Target: longitudinal speed of sound of 3.8 km/s, tolerance 0.1 km/s, among 10 crystals of space group Pmm2. Longitudinal speed of sound is computed per candidate, using Stillinger-Weber in LAMMPS. Mean atomic mass, already available, per candidate:

```
candidate    mean atomic mass (u)
Zn2Hg2Te3S                 118.35
Hg4Te3Se                   158.02
Zn2Hg2SeS3                  88.39
Zn3HgTe3S                  101.45
Hg8Te6SeS                  155.08
Cd4Te3Se                   113.93
Cd3TeSeS                    95.98
ZnCdHg2SeS3                 94.27
Zn4Te3Se                    90.41
Zn3CdTeSe2S                 78.27
```

Guide for the selection: in earlier results for crystals of space group Pmm2, mean atomic masses and longitudinal speeds of sound mostly move in opposite directions.

Hg4Te3Se is run first and gives 2.8 km/s. This lies below the target. A crystal with a lower mean atomic mass is tried next: Zn2Hg2Te3S, at 118.35 u. The result is 3.4 km/s. From a linear estimate, the target lies at a mean atomic mass of about 91.90 u. Zn4Te3Se has 90.41 u and yields 4.2 km/s. The last two points, joined by a straight line, reach the target at mean atomic mass ≈ 104.38 u. Next Zn3HgTe3S (101.45 u): 3.7 km/s. This crystal is the one the search was looking for.